Selecting a crystal with a target density from crystals of three elements

To identify a crystal with a density of 3.7 g/cm³ (tolerance 0.2 g/cm³) among 9 crystals of three elements, PBEsol calculations were run in VASP for one candidate at a time. The mean atomic mass was already known for every candidate and is listed below.

```
candidate	mean atomic mass (u)
La3Cd2Hg (P-3m1)	140.36
AlAgS2 (P3m1)	49.74
GaBiO3 (Imma)	65.34
SrZn3O4 (R-3m)	43.47
TiCrSi2 (Imm2)	39.01
Li2TiO3 (Immm)	18.29
Nb6InPt (P-4m2)	108.42
V6GaSi (Pm-3)	50.43
LiTiS2 (R-3m)	29.73
```

For crystals of three elements, previous results indicated that a higher mean atomic mass was mostly accompanied by a higher density. This trend was used to choose the next candidate.

A first calculation for Nb6InPt yielded a density of 10.3 g/cm³. The result was too high, so a crystal with a lower mean atomic mass was chosen next: Li2TiO3, with a mean atomic mass of 18.29 u. It gave 3.6 g/cm³. This matched the target of 3.7 g/cm³ within the tolerance, so this crystal was the one being looked for.